In this exercise, we search 12 crystals of space group P31m for one with an effective hole mass of 0.522 mₑ, to within 0.020 mₑ. Each candidate is calculated separately with r2SCAN in VASP 6.6.1.

For each candidate, the band gap is known from earlier calculations, as shown in the table.

| candidate | band gap (eV) |
|---|---|
| Si5SnC6 | 2.807 |
| Al3GaIn2N6 | 1.969 |
| Al3Ga3SbAs3P2 | 1.478 |
| Al6As5N | 1.282 |
| Lu2Y3AlO9 | 4.976 |
| Cd6Te5Se | 1.096 |
| Al6As3P2N | 1.314 |
| MgCd5SeS5 | 1.835 |
| ZnCd5Te6 | 1.252 |
| Sc3Al3In5BN12 | 1.361 |
| Si6Ge5Sn | 0.487 |
| Si6SnC5 | 0.947 |

Among crystals of space group P31m, earlier results show the effective hole mass mostly rising with the band gap: a larger band gap usually means a larger effective hole mass. This guides the search. The first candidate is Al6As5N, and its effective hole mass comes out as 0.340 mₑ. Too low. Next is Al3GaIn2N6, whose band gap is larger, at 1.969 eV. Its result is 0.548 mₑ. From a linear estimate based on the last two runs, the target should lie at a band gap near 1.883 eV. The closest candidate left is MgCd5SeS5, with 1.835 eV. Its result is 0.469 mₑ. This is where the search stops without a match. Going by the results so far and the rule we used to pick candidates, the crystal we want should have a band gap between 1.835 eV and 1.969 eV. None of the untried candidates falls in that window. The closest we got was Al3GaIn2N6, with 0.548 mₑ.